At which strain along a shortest lattice vector under uniaxial stress does NbW2SeS5 (single layer) reach a density of states near the Fermi level of 0.390 states/eV per atom, within 0.005 states/eV per atom? PBEsol calculations in VASP 6.6.1 answer this. The geometries come from an earlier relaxation with PBE. The available settings are -3, -1.5, 0, +1.5 and +3 %, and no others.

First, at 0 %, the result is 0.359 states/eV per atom.

This is too low. To find the direction, a second run at +1.5 % gives 0.339 states/eV per atom.

Drawing a straight line through the last two results gives roughly −2.3 %. The closest setting, −3 %, yields 0.430 states/eV per atom.

A linear estimate puts the target at about −1.0 %, so −1.5 % is next and gives 0.390 states/eV per atom.

This is within the tolerance of the target, so the search ends.